We look for the biaxial strain in the (001) plane that brings the density of states near the Fermi level of HgPt5P (P4/mmm) to 0.571 states/eV per atom, to within 0.010 states/eV per atom, with PBE calculations run in VASP 6.6.1. No setting other than 0, +1.2, +2.4 and +3.6 % can be run.

The run at 0 % comes first and returns 0.452 states/eV per atom.

With the starting setting at one end of the range giving too low a value, all remaining candidates lie on one side. Running +2.4 % gives 0.599 states/eV per atom.

With the target bracketed by 0 % and +2.4 %, the next setting is +1.2 %, which gives 0.527 states/eV per atom.

No setting reaches the target 0.571 states/eV per atom within the tolerance. The target lies between the results for the neighbouring settings +1.2 % and +2.4 %, and the closer one is +2.4 % with 0.599 states/eV per atom. Linear interpolation puts the target at about +1.9 %.